Finding the biaxial strain in the (10-10) plane that gives Ti (hcp) the wanted mean nearest-neighbour distance

Goal: find the biaxial strain in the (10-10) plane at which the mean nearest-neighbour distance of Ti (hcp) is 2.89 Å, give or take 0.01 Å. The calculations are done with HSE06 in the unnamed plane-wave code. The available settings are -2.4, -1.2, 0, +1.2 and +2.4 %, and no others can be run.

We start at 0 % and get 2.87 Å.

We know that stretching a crystal usually moves its atoms apart. With the current value too low, that points toward +1.2 %, which comes out at 2.89 Å.

The target of 2.89 Å is met within the tolerance, and the search ends here.